### Finding the pressure that gives CoSi (P2_13) a chosen volume per atom

The task was to set the pressure so that CoSi (P2_13) had a volume per atom of 10.319 Å³, within 0.009 Å³. Calculations with LDA in GPAW 26.7.0 answered it. We could run the calculations at 0, 1.5, 3 and 4.5 GPa and at no other settings.

At 0 GPa, the first run gave 10.375 Å³. The current value was too high. The next step followed from the fact that pressure lowers the volume per atom. We chose 1.5 GPa. It gave 10.315 Å³. The target was 10.319 Å³, and this result fell within the tolerance. The search ended. By interpolation, exactly 10.319 Å³ corresponded to about 1.40 GPa.